# Tuning the density of WSi3O8 (C2) by strain along [001] under uniaxial stress

The strain along [001] under uniaxial stress giving WSi3O8 (C2) a density of 3.35 g/cm³ (within 0.01 g/cm³) is sought. Each run uses PBEsol in VASP. Runs are available only at -2, -1, 0, +1 and +2 %.

Run 1, at +2 %: 3.30 g/cm³. 0 % was chosen next because stretching a crystal usually lowers its density and the value so far is too low. It gives 3.34 g/cm³. That meets the tolerance. No further runs needed.